This section searches 13 crystals that contain tellurium for one whose density equals 3.867 g/cm³, allowing a deviation of 0.100 g/cm³. Each candidate is calculated separately in UPET with PET-MAD-S 1.6+D3(BJ).

The following table lists the known mean atomic mass of each candidate.

| candidate | structure | mean atomic mass (u) |
|---|---|---|
| In8Te3Se3S2 | P3m1 | 100.1 |
| W4Te3Se5 | Cm | 126.1 |
| CdAg2SiTe4 | I-42m | 108.3 |
| GaInTe2 | R3m | 109.9 |
| InTe | P-6m2 | 121.2 |
| MgTe | R3m | 76.0 |
| MgAg2GeTe4 | Ama2 | 102.9 |
| MgAg2GeTeS3 | Cc | 67.1 |
| MgCd2Te3 | I-4m2 | 105.3 |
| MgTe | wurtzite | 76.0 |
| Sb2Te3 | R-3m | 125.3 |
| In8TeSe6S | Cm | 97.0 |
| In2TeSe | P3m1 | 109.1 |

For crystals that contain tellurium, previous results suggest that the mean atomic mass and the density tend to rise together: those with a higher mean atomic mass mostly have a higher density. This serves as a guide in the present search.

The calculation for In2TeSe, taken first, gives 5.627 g/cm³.

Since the result exceeds the target, the next candidate is chosen with a lower mean atomic mass. This is MgTe (R3m), with a mean atomic mass of 76.0 u, and its calculation yields 3.807 g/cm³.

With this result, the crystal sought has been found, the target of 3.867 g/cm³ having been met after two runs.